A target net spin moment per atom among films that contain cobalt

We want a crystal among 13 films that contain cobalt whose net spin moment per atom is 0.37 μB to within 0.06 μB. Each candidate is calculated separately with PBEsol in SIESTA.

From earlier calculations, the candidates have the following densities of states near the Fermi level:

| candidate | crystal structure | film | DOS within 0.2 eV of the Fermi level (states/eV per atom) |
|---|---|---|---|
| FeCoNi(010) | Imm2 | 7.0 Å | 1.165 |
| CoSb2O6(100) | P4_2/mnm | 4.7 Å | 0.436 |
| CoCu(11-20) | WC type | 4.9 Å | 1.087 |
| MnCoSn(11-20) | P6_3/mmc | 8.6 Å | 0.801 |
| Co3Ge2(11-20) | P-6m2 | 7.7 Å | 1.127 |
| CoNiCu2(110) | Pmmm | 4.1 Å | 1.163 |
| Co3Si2(11-20) | P-6m2 | 7.5 Å | 0.982 |
| FeCo2Ge(110) | Heusler | 4.0 Å | 0.888 |
| Al2CoAg(110) | P4mm | 9.0 Å | 0.660 |
| Fe2Co4Pd3(001) | – | 12 Å, Fe at the surface | 1.235 |
| CoNi4(100) | C2/m | 3.5 Å | 1.701 |
| TiCo2Sn(110) | Heusler | 6.4 Å | 0.684 |
| Fe3CoNi3(100) | Imm2 | 6.2 Å | 1.159 |

Earlier calculations on films that contain cobalt show densities of states near the Fermi level and net spin moments per atom rising mostly together: a higher density of states near the Fermi level tends to come with a larger net spin moment per atom. The search relies on this. For FeCo2Ge(110), the first candidate, the calculated net spin moment per atom is 1.26 μB. The last result is above the target, so CoSb2O6(100) follows, whose density of states near the Fermi level of 0.436 states/eV per atom is lower. It yields 0.35 μB. This is the crystal the search was looking for. It took two runs.